### Finding the share of Pb replaced by Sn at which SrPb3 (Cu3Au type) reaches a target formation energy

The formation energy of SrPb3 (Cu3Au type) depends on the share of Pb replaced by Sn. Runs with MACE-MPA-0 in MACE are used to find where it comes to -0.3603 eV/atom, within 0.0020 eV/atom. Runs can only be done at 0, 33.3, 66.7 and 100 %. Nothing in between is available.

Starting at 100 %, the calculation returns -0.3901 eV/atom. Run 1 was at an end of the available range. The value was too low. The search continues on the one remaining side. Setting 66.7 % gives -0.3739 eV/atom. From a linear estimate through the last two points, the target lies near 39 %. The closest available setting, 33.3 %, yields -0.3600 eV/atom. The target of -0.3603 eV/atom is met within the tolerance, and the search finishes after three runs.